## Locating the share of Zn replaced by In at which Zn2BeS3 (P3m1) reaches a set distance to the site's neighbours

For Zn2BeS3 (P3m1), we look for the share of Zn replaced by In at which the distance to the site's neighbours equals 2.659 Å to within 0.020 Å. Each run uses r2SCAN in VASP. Only the settings 0, 5.56, 12.5 and 25 % can be computed, and the search is restricted to them.

At 0 %, the first result is 2.306 Å.

Run one was made at the edge of the available settings. Its value was too low, which leaves settings on one side only. Setting 12.5 % comes next and gives 2.570 Å.

The value moved toward the target without reaching it. At 25 %, further on, the result is 2.659 Å.

With this, the target is met and the search is complete.